### Finding the pressure that gives Ge2Sb2Te5 (P-3m1) a target lattice parameter c

The task is to find the pressure that puts the lattice parameter c of Ge2Sb2Te5 (P-3m1) at 16.809 Å, with a tolerance of 0.040 Å. We calculate with rev-vdW-DF2, using VASP. The available settings are 0, 2, 4, 6 and 8 GPa. There are no runs at any other setting.

The first run is at 8 GPa and gives 16.296 Å. Current value: too low. The physics says that pressure usually shortens the lattice parameters, so the next setting is 6 GPa, and it yields 16.425 Å. Draw a straight line through the last two points: it hits the target near 0.0 GPa. We take 0 GPa, the closest setting, and get 17.144 Å. On a straight line through the last two results, the target sits at about 2.8 GPa. At 2 GPa, the nearest setting, we get 16.799 Å. That is within the tolerance, so the search stops here.